### Screening crystals of space group F-43m by density of states near the Fermi level

The target is a density of states near the Fermi level of 0.37 states/eV per atom, within 0.03 states/eV per atom, among 9 crystals of space group F-43m. Each candidate's density of states near the Fermi level is calculated in turn with WC in Quantum ESPRESSO 7.5. For each candidate, the mean nearest-neighbour distance is known from previous calculations:

\begin{tabular}{lr}
\hline
candidate & mean nearest-neighbour distance (Å) \\
\hline
Li2InNi & 2.65 \\
AlCoNiIr & 2.51 \\
AlCoAgIr & 2.62 \\
AlCoCuIr & 2.52 \\
Li2InPt & 2.73 \\
CuAgPdSb & 2.78 \\
MnCoRuSi & 2.49 \\
Li2InAg & 2.81 \\
Li2InPd & 2.74 \\
\hline
\end{tabular}

Among crystals of space group F-43m, a larger mean nearest-neighbour distance has mostly gone with a lower density of states near the Fermi level in earlier results. That guided the choice here.

For Li2InAg, the first candidate, the result is 0.32 states/eV per atom.

The result is below the target, so I took CuAgPdSb, with a smaller mean nearest-neighbour distance of 2.78 Å. It gives 0.29 states/eV per atom.

Contrary to expectation from mean nearest-neighbour distance, the result for CuAgPdSb lies further from the target. The search continues with another candidate. Since the value is too low, the next choice is Li2InPd, whose mean nearest-neighbour distance is smaller at 2.74 Å. The result is 0.37 states/eV per atom.

That meets the target of 0.37 states/eV per atom, and the search stops after three runs.